The aim was to find the biaxial strain in the (001) plane at which the in-plane stress of SrNbO3 (cubic perovskite) reached 1.795 GPa, within 0.400 GPa. Calculations with WC in SIESTA were used to answer this. The set of settings at which runs could be made was restricted to -1, -0.5, +0.5 and +1 %.

Starting at -0.5 %, the calculated value was -2.022 GPa. The run left the value too low. As more stretching needs more tensile stress, the setting was moved to +1 %, and the result was 3.747 GPa. The last two runs, joined by a straight line, pointed to about +0.49 %. At +0.5 %, the closest available setting, the result was 1.886 GPa. This value was accepted as within the tolerance, which ended the search.